Selection among crystals that contain barium by maximum zone-centre phonon frequency without LO shift

Calculations with MACE-MPA-0 in MACE 0.3.16, performed for one candidate at a time, were used to find which of 12 crystals that contain barium has a maximum zone-centre phonon frequency without LO shift of 721.93 cm⁻¹, within 20.00 cm⁻¹. Below, the candidates are listed together with their bulk modulus, taken from earlier calculations.

| candidate | structure | bulk modulus (GPa) |
|---|---|---|
| CsBa2AsCl2 | P-6m2 | 19.42 |
| Ba3ZrPb2O9 | P4/mmm | 112.93 |
| BaSrSb2O6 | Cm | 110.37 |
| Ba3ZnP2O | P4/mmm | 33.04 |
| Ba3Ni | Cmmm | 12.54 |
| Ba3TaRhO7 | I4mm | 108.59 |
| Ba2HfTe4 | I4/mmm | 39.47 |
| BaHf2PbO6 | Pmm2 | 152.84 |
| BaGaNi2Si | I4mm | 47.65 |
| BaSrAl2As2 | Pm | 43.23 |
| Ba2TiRuO6 | Amm2 | 133.94 |
| BaSrHfPbO6 | P4_2/mmc | 135.40 |

The choice of the next candidate was based on earlier results for crystals that contain barium, in which a higher bulk modulus mostly accompanies a higher maximum zone-centre phonon frequency without LO shift. We began with Ba3Ni, whose maximum zone-centre phonon frequency without LO shift comes out as 115.42 cm⁻¹. The result falls short of the target. Moving to a higher bulk modulus, we calculated BaHf2PbO6 (152.84 GPa) and obtained 709.69 cm⁻¹. This crystal is therefore the one sought, and the search ended after two runs.